## Ga2In2SbAs3 (R3m): uniaxial stress controlled by strain along [0001] under uniaxial stress

The aim was to find the strain along [0001] under uniaxial stress for which the uniaxial stress of Ga2In2SbAs3 (R3m) equals -0.97 GPa within 0.10 GPa. All runs used SevenNet-l3i5 in SevenNet 0.13.0. Calculations are available only at the following settings: -1.5, -0.75, +0.75 and +1.5 %.

At +1.5 %, the calculation gives 1.03 GPa. Because more stretching needs more tensile stress, a value that is too high indicates on which side the target lies. The next run was therefore made at -0.75 % and yielded -0.51 GPa. A linear estimate from the last two results places the target near -1.42 %. At the closest available setting, -1.5 %, we obtain -1.01 GPa. With the target of -0.97 GPa reproduced within the tolerance, the search is complete.